Setting the film height of Bi2Te2Se (single layer) through the biaxial strain in its plane

The aim is to find the biaxial strain in its plane at which Bi2Te2Se (single layer) has a film height of 7.29 Å, to within 0.01 Å. Calculations use r2SCAN in VASP. The available settings are -0.75, 0, +0.75 and +1.5 %. No other settings can be run.

The search begins at 0 %, which gives 7.23 Å. This lies below the target. A second setting, +0.75 %, is tried to find the direction. The result is 7.18 Å. Drawing a straight line through the last two results gives about −0.90 %. At −0.75 %, the nearest setting, the result is 7.29 Å. This value is within the tolerance of the target. The search took three runs in total.

The table below lists all runs in the order they were made.

| strain (%) | height (Å) |
|---|---|
| 0 | 7.23 |
| 0.75 | 7.18 |
| −0.75 | 7.29 |